We seek, among 14 crystals of four elements, a crystal with a minimum direct gap of 1.465 eV to within 0.100 eV. Each candidate is calculated in turn with PBEsol, using VASP 6.6.1.

As a starting point, the following table lists the formation energy for each candidate, as known from earlier calculations.

```
candidate    structure  formation energy (eV/atom)
Sr2ZrHfO6         Pmm2                     -3.4185
Mg4PbSe2S3        I4mm                     -1.1512
AlGaCu2O4        P-3m1                     -1.7727
CdPbSb4O12       P-31m                     -1.4947
Al2GaBiAs2       I-4m2                     -0.1638
YBi2ClO4        P4/mmm                     -2.1407
Sr2ScTaO6         C2/c                     -3.3158
CsLiTa2O6       P4/mmm                     -2.5635
ScAlBi2O6         C2/m                     -2.1947
Ga2B2PN3          Amm2                     -0.2322
ZrHf2TiO8          R3m                     -3.4057
Zn2Cd2Te3Se         C2                     -0.4339
Na2TaNbO6       P4/mmm                     -2.6479
RbKNb2O6          Amm2                     -2.6096
```

Earlier results for crystals of four elements show that those with a higher formation energy mostly have a smaller minimum direct gap. This guides the choice among the candidates.

The first candidate is Na2TaNbO6, whose minimum direct gap comes out as 2.002 eV.

The value is above the target, and the next candidate is therefore YBi2ClO4, whose formation energy of -2.1407 eV/atom is higher. Its result is 1.527 eV.

This is the crystal that was sought, and the search ends here.